Searching crystals that contain tin for a target band gap

Which of 10 crystals that contain tin had a band gap of 1.0 eV, within 0.1 eV? To find out, we calculated the band gap of one candidate at a time, using PBEsol in CP2K 2026.2. Before these calculations, the crystal structures had been relaxed with PBE. The table below lists the mean atomic mass of each candidate, which was already known before the search.

```
candidate   structure  mean atomic mass (u)
BaZrIn3Sn3       P4mm                 116.1
Sr3Ti2SnO9     P4/mmm                  41.4
Si6Ge9Sn         P3m1                  58.8
Si2Ge3Sn         P3m1                  65.5
Sr2TiSnO6      P4/mmm                  43.8
Zr5SnN8          R-3m                  49.1
GeSnTe2          R-3m                 111.6
Ni3Cu3Sn2        R-3m                  75.5
HfSn2O6         P-3m1                  56.9
Mg2SiSnO6          R3                  29.1
```

Our choice was guided by earlier results for crystals that contain tin. In those, a higher mean atomic mass had mostly come with a smaller band gap. The search started with Si2Ge3Sn. The calculation gave 0.0 eV. This was too low, so next we chose a crystal with a lower mean atomic mass: Sr3Ti2SnO9, whose mean atomic mass is 41.4 u. It gave 1.8 eV. Using a linear estimate from the last two results, we expected the target at a mean atomic mass of about 52.1 u. Among the remaining candidates, Zr5SnN8 was nearest, at 49.1 u. It gave 1.1 eV. Its result fell within the tolerance of the target, and we ended the search after three runs.